# Finding a specified band gap among crystals of four elements

The question is which of 14 crystals of four elements has a band gap of 4.0 eV, within 0.2 eV. We calculate the band gap for one candidate at a time, with PBE0 in VASP 6.6.1. Structural relaxation was done beforehand, with PBE. Each candidate is listed below with its mean atomic mass, which is known in advance.

| candidate | structure | mean atomic mass (u) |
|---|---|---|
| BaLa3Sb3S | P-6m2 | 119 |
| Cs2Au2IBr5 | Fmm2 | 119 |
| YMg2NbO6 | Cc | 33 |
| NaInGeS4 | P6_3 | 48 |
| ZrTiGe2O6 | Pmm2 | 38 |
| La2TiPbO6 | R-3 | 63 |
| LaSc2AlO6 | R3 | 35 |
| YScAl2N4 | P3m1 | 30 |
| SrLi3InTe4 | P-43m | 82 |
| Sr6SnPbO2 | P4/mmm | 88 |
| AlB2AsP2 | P3m1 | 31 |
| Al3Ga3Sb2As4 | Cm | 69 |
| CdPbSeS | P3m1 | 108 |
| Ca2TaAlO6 | P4/mmm | 38 |

Previous results for crystals of four elements suggest a rule we can use here: a higher mean atomic mass mostly comes with a smaller band gap. We pick candidates accordingly. For Sr6SnPbO2, the first candidate, the band gap is 0.5 eV. The value falls short of the target. A candidate with a lower mean atomic mass is YScAl2N4 (30 u), and its result is 4.0 eV. Hence this crystal is the one we set out to find, and the search ends.